We search for the share of Ru replaced by Ir that sets the mean nearest-neighbour distance of Ru (hcp) to 2.6401 Å within 0.0040 Å. Each run uses PBEsol in the unnamed plane-wave code. Calculations are available only at 0, 25, 50, 75 and 100 %.

Our first run uses 100 % and returns 2.7053 Å.

A value that is too high results from the first, extreme setting. Only the settings on one side stay in play. 75 % follows and gives 2.6771 Å.

A linear estimate places the target near 42 %. The closest available setting is 50 %. The run gives 2.6533 Å.

We draw a straight line through the last two results. It reaches the target at about 36 %. At 25 %, the nearest option, we obtain 2.6423 Å.

The search is complete after four runs, as this result lies within the tolerance.